We look for the thickness of a film with (10-10) faces at which W2Mo (CdI2 type) has a mean nearest-neighbour distance of 2.2971 Å (to within 0.0100 Å), using SevenNet-0 in SevenNet 0.13.0. Runs can be performed at 3.9, 7.7, 11.6 and 15.4 Å, but not at any intermediate setting.

A first run at 7.7 Å gives 2.4496 Å. This is too high, and one run does not show which way to go, so we try 11.6 Å, which gives 2.5321 Å.

The result went the wrong way, so the next run is at 3.9 Å. It gives 2.3011 Å. This lies within the tolerance, which completes the search.